Searching crystals that contain cadmium for a wanted Young's modulus

Out of 10 crystals that contain cadmium, which one has a Young's modulus of 52.6 GPa (within 1.0 GPa)? To find out, we calculated the Young's modulus for the candidates one after the other, using Stillinger-Weber in LAMMPS.

The table below lists the volume per atom of each candidate, taken from earlier calculations.

\begin{tabular}{lr}
\hline
candidate & volume per atom (Å³) \\
\hline
Zn2CdHg7Te10 (P1) & 32.6 \\
Cd4TeSe2S (P-42m) & 28.4 \\
Cd5Te2Se2S (Imm2) & 29.5 \\
ZnCd2Te3 (Pm) & 32.0 \\
Cd4TeSeS2 (Pmm2) & 27.6 \\
CdHgTeS (Pmm2) & 29.1 \\
Zn2Cd2TeSe2S (P3) & 25.8 \\
Cd2Hg6Te6SeS (Pm) & 31.8 \\
Zn3CdTe2Se2 (P3m1) & 26.7 \\
Zn2Cd3Hg3Se8 (Cmm2) & 26.6 \\
\hline
\end{tabular}

To pick candidates, we used a trend from earlier results for crystals that contain cadmium. There, a larger volume per atom mostly comes with a lower Young's modulus.

For CdHgTeS, our first candidate, we get a Young's modulus of 55.6 GPa. This is too high, so next we tried a crystal with a larger volume per atom: Cd5Te2Se2S, whose volume per atom is 29.5 Å³. It gives 66.6 GPa. The result for Cd5Te2Se2S is further from the target than before, which the rule of thumb did not predict. The volume per atom is only part of the story, and the search goes on. Since the result lies above the target, we turn to a crystal with a larger volume per atom, namely ZnCd2Te3 at 32.0 Å³. It gives 53.3 GPa. Since this is within the tolerance of the target, we can stop here.